**Finding the pressure that gives W3MoSi8 (C2/m) the wanted mean nearest-neighbour distance**

At what pressure does W3MoSi8 (C2/m) reach a mean nearest-neighbour distance of 2.6115 Å, within 0.0006 Å? To find out, I run calculations with SevenNet-0 in SevenNet 0.13.0. For reference, the settings that can be run are 0, 2, 4 and 8 GPa. Values in between cannot be computed directly.

Starting at 2 GPa, the calculation gives 2.6126 Å. So far the result is too high. It is known that pressure usually brings the atoms closer together. That points to 4 GPa as the next setting, and it gives 2.6096 Å. The available settings do not allow a result within the tolerance of the target. The two neighbours 2 GPa and 4 GPa bracket the target of 2.6115 Å, but both miss it. The better of them is 2 GPa, with 2.6126 Å. Drawing a straight line between their results, the target is reached at about 2.7 GPa.